The question was at which biaxial strain in the (001) plane the volume per atom of SiGe4Sn3 (Cm) reaches 27.45 Å³, within 0.03 Å³. It was answered by calculations with WC in SIESTA 5.4.2. The settings at which runs are possible are limited to -1, -0.5, 0, +0.5 and +1 %.

A value of 27.25 Å³ was obtained from the first run, at 0 %.

The run so far gave a value that is too low, and stretching a crystal usually gives it more volume. This points towards +1 %, which was run next and gave 27.59 Å³.

By a linear estimate through the last two runs, about +0.59 % would be needed. At +0.5 %, the nearest setting available, 27.43 Å³ was obtained.

The tolerance is met by this value, so the search was concluded.